Finding the biaxial strain in the (100) plane at which PtSnS4 (P2/m) reaches a target mean nearest-neighbour distance

The biaxial strain in the (100) plane is sought at which the mean nearest-neighbour distance of PtSnS4 (P2/m) reaches 2.4337 Å, within 0.0007 Å. This is answered by calculations with PBE+D3(BJ) in the unnamed plane-wave code. Available settings: -1, -0.5, 0, +0.5 and +1 %. No other settings can be run.

A first run at +1 % gives 2.4370 Å. The present value is too high. The side to search is set by a known relation: stretching a crystal usually moves its atoms apart. Accordingly +0.5 % is used. It yields 2.4335 Å.

The target of 2.4337 Å is therefore reached within the tolerance. The search stops here. Interpolated between runs, the exact value 2.4337 Å would lie at about +0.529 %.